# Which number of layers brings the electron affinity of GaS (P6_3/mmc) to a set value?

The task is to find the number of layers at which GaS (P6_3/mmc) has an electron affinity of 3.752 eV, within 0.010 eV. Calculations with PBE+D3(BJ) in Quantum ESPRESSO 7.5 provide the answer. For this task, you pick your runs from 1, 2, 3 and 4 layers and from nothing else.

Run one uses 3 layers and returns 3.951 eV. The value is above the target. A single run gives no direction, so you try 2 layers next and get 3.890 eV. The last step went the right way but not far enough, so the next run goes further, to 1 layer. It gives 3.747 eV. The value is within the tolerance, and the search ends after three runs.